# Locating a crystal with a specified band gap among crystals that contain zinc

The question was which of 14 crystals that contain zinc had a band gap of 1.98 eV, within 0.10 eV. The band gap was calculated for one candidate at a time with r2SCAN+D4 in the unnamed plane-wave code. The crystal structures had been relaxed with r2SCAN before these calculations were made.

The table below gives the mean atomic mass of every candidate, which was known beforehand.

| candidate | structure | mean atomic mass (u) |
|---|---|---|
| Mg4ZnHgSe2S4 | Cm | 54.11 |
| MgZn2Cd3O6 | P31m | 49.02 |
| ZnHgTeSe | P3m1 | 118.14 |
| ZnSe | wurtzite | 72.18 |
| Zn2BeSe2S | P3m1 | 54.96 |
| MgZnO2 | P3m1 | 30.42 |
| ZnS | R3m | 48.72 |
| ZnS | P6_3mc | 48.72 |
| ZnCd2Se3 | Cc | 87.85 |
| MgZnSe2 | P3m1 | 61.91 |
| ZnCd2S3 | C2 | 64.40 |
| MgZn4HgSe2S4 | Cm | 64.38 |
| Mg5Zn2O7 | C2/m | 26.02 |
| ZnGaCuSe3 | Cm | 72.59 |

In selecting candidates, I relied on the trend found earlier for crystals that contain zinc: those with a higher mean atomic mass mostly showed a smaller band gap.

Starting with ZnGaCuSe3, the band gap was found to be 0.44 eV. As the result lay below the target, ZnS (R3m) was taken next for its lower mean atomic mass of 48.72 u, and it gave 2.76 eV. A linear estimate from the last two results put the target near a mean atomic mass of 56.75 u. The closest remaining candidate was Zn2BeSe2S (54.96 u), which gave 2.53 eV. A straight line through the last two results gave about 69.88 u for the mean atomic mass at the target. The candidate left closest to this was ZnSe, at 72.18 u, and it gave 1.92 eV. It was thus the crystal the search had aimed at, and no further candidates were examined.